Finding the pressure that gives YRh2Si2 (I4/mmm) a target lattice parameter c

The task is to find the pressure at which YRh2Si2 (I4/mmm) has a lattice parameter c of 9.93 Å, to within 0.01 Å. The calculations use revTPSS in VASP. Keep in mind that runs are possible only at 0, 2, 4 and 6 GPa.

We start at 6 GPa and obtain 9.82 Å.

The value so far is too low. Since pressure usually shortens the lattice parameters, the next run uses 2 GPa, which gives 9.89 Å.

Fitting a straight line through the last two results gives about −0.3 GPa. The next run is at 0 GPa, as close as we can get, and it gives 9.93 Å.

This matches the target of 9.93 Å within the tolerance, so the search stops after three runs.